The objective was a change in volume per atom of −4.5 % (tolerance 0.3 %) for ScP2S4I (P4/mmm), adjusted through the pressure. Runs were done in UPET with PET-MAD-S 1.6. Runs were possible only at 1.5, 3, 4.5 and 6 GPa.

A first calculation at 4.5 GPa returned −6.5 %. The result fell short of the target, and a single run did not show which way to go. A second run at 3 GPa gave −4.6 %. That value lay within the tolerance, and the search was closed.